Find one of 12 crystals of three elements whose mean nearest-neighbour distance is 2.951 Å, within 0.040 Å. You compute the candidates one after another using LDA in CP2K.

The table gives the mean atomic mass, already known, for every candidate.

| candidate | structure | mean atomic mass (u) |
|---|---|---|
| VAsSe4 | P-6m2 | 73.62 |
| MnHgTe2 | R3m | 127.68 |
| Y2C3N6 | C2/m | 27.08 |
| ZrTiS4 | P-4m2 | 44.56 |
| Al2SbP | R3m | 51.67 |
| InBN2 | I-42d | 38.41 |
| CuAg2Sn | Pm | 99.50 |
| Hg3NF3 | Pm-3m | 96.11 |
| TiNiSn | half-Heusler | 75.09 |
| MnZnS2 | Cm | 46.11 |
| Bi4IN | P3m1 | 162.80 |
| BiSbI | Cm | 152.55 |

Among crystals of three elements, those with a higher mean atomic mass mostly have a larger mean nearest-neighbour distance in earlier results, and this guides our choice.

1. The first candidate is VAsSe4, and its mean nearest-neighbour distance comes out as 2.548 Å.
2. To raise the value, you take MnHgTe2, with a higher mean atomic mass (127.68 u), and obtain 2.699 Å.
3. The value is too low. Next is BiSbI, whose mean atomic mass of 152.55 u is higher, and the result is 2.925 Å.

The value is close enough to 2.951 Å, so this crystal is the answer.